Tuning the strain normal to the plane of Hf3CN2 (P-3m1) by biaxial strain in the (0001) plane

At which biaxial strain in the (0001) plane does the strain normal to the plane of Hf3CN2 (P-3m1) reach 1.150 %, within 0.100 %? Calculations with PBE in GPAW answer this. Runs are available only at -1.6, -0.8, +0.8 and +1.6 %.

The first run, at +1.6 %, gives -1.005 %. So far the value was too low. The next setting, -0.8 %, lies on the side indicated by the fact that a crystal that is stretched in a plane usually gets thinner across it. Its result was 0.524 %.

By a straight line through the two latest values, the target lies at about -1.78 %. At -1.6 %, the nearest setting, the result is 1.089 %. This meets the target of 1.150 % within the tolerance, and the search stops after three runs.

Below, each run appears in the order in which it was made.

| strain (%) | normal strain (%) |
|---|---|
| 1.6 | -1.005 |
| -0.8 | 0.524 |
| -1.6 | 1.089 |